### Selecting from crystals with the rock-salt structure by Young's modulus

The target is a Young's modulus of 15.07 GPa, within 3.00 GPa. The candidates are 8 crystals with the rock-salt structure. Each is calculated in turn with r2SCAN in the unnamed code.

The mean nearest-neighbour distances below are taken from earlier calculations, one per candidate.

```
candidate	mean nearest-neighbour distance (Å)
TlI	3.53
BaTe	3.53
LaP	3.04
InN	2.33
InSb	3.04
InS	2.82
InAs	2.84
InP	2.75
```

We limit the rule to crystals with the rock-salt structure. For these, earlier results show that a larger mean nearest-neighbour distance mostly means a lower Young's modulus. The next candidate is chosen accordingly.

We start with LaP. The result is 118.41 GPa. The value is too high. We choose TlI, whose mean nearest-neighbour distance is larger, at 3.53 Å. It returns 16.78 GPa. This crystal meets the target of 15.07 GPa. The search stops here.